**Choice of share of Pb replaced by Cd for a target density of PbSe (rock salt)**

The aim is to find the share of Pb replaced by Cd at which the density of PbSe (rock salt) reaches 7.16 g/cm³, within 0.06 g/cm³. Calculations with PBE in GPAW 26.7.0 are used. Calculations are available only at 0, 25, 50, 75 and 100 %.

Starting at 25 %, the result is 7.67 g/cm³. This lies above the target. To find the direction, a second run is made at 50 %, which gives 7.40 g/cm³. A straight line through the two latest results meets the target near 72 %, so 75 % is run next. It gives 7.12 g/cm³. With the target of 7.16 g/cm³ met within tolerance, no further run is needed. The search took three runs.